For ZrSiS (P4/nmm), the goal is a lattice parameter a of 3.5456 Å within 0.0010 Å, and the share of Zr replaced by Hf that gives it is sought through RPBE calculations in Quantum ESPRESSO 7.5. Runs are possible at 0, 25, 50, 75 and 100 % only, so the answer has to be one of these settings.

The search begins at 25 %, with a result of 3.5532 Å. The result lies above the target. To find out which way to move, the next run is made at 75 %, which gives 3.5429 Å. The target lies between the results at 25 % and 75 %, so the next run is at 50 %, between them. It gives 3.5488 Å. Since the target of 3.5456 Å falls between the results for 50 % and 75 %, and no setting lies between these two, no run can meet the tolerance. Setting 75 % gives the closest value, 3.5429 Å. Interpolating linearly, the target would be reached at about 64 %.

The complete set of runs, in the order in which they were made, is given in the table below.

```json
[
  {"share replaced (%)": 25, "a (Å)": 3.5532},
  {"share replaced (%)": 75, "a (Å)": 3.5429},
  {"share replaced (%)": 50, "a (Å)": 3.5488}
]
```